# Finding the pressure that gives AlIn5N6 (Cm) the minimum direct gap I want

The aim is to locate the pressure for which the minimum direct gap of AlIn5N6 (Cm) comes to 0.39 eV within 0.01 eV, using PBE+D4 in CP2K. The geometries used here come from an earlier relaxation with PBEsol. We can run the calculation at 0, 2.5, 5, 7.5 and 10 GPa and at no other setting.

At 0 GPa, the first result is 0.22 eV. The first run used the setting at the very end of the range, and its result was too low, so the search continued with the settings on the only side left, beginning with 2.5 GPa. It gave 0.27 eV. Drawing a straight line through the two most recent points puts the target near 8.5 GPa, so the next run is at 7.5 GPa, the closest setting available, and it yields 0.36 eV. Following a linear estimate based on the last two runs, the target lies near 9.2 GPa. The nearest available choice, 10 GPa, gives 0.40 eV. That falls within the tolerance, so no further runs are needed.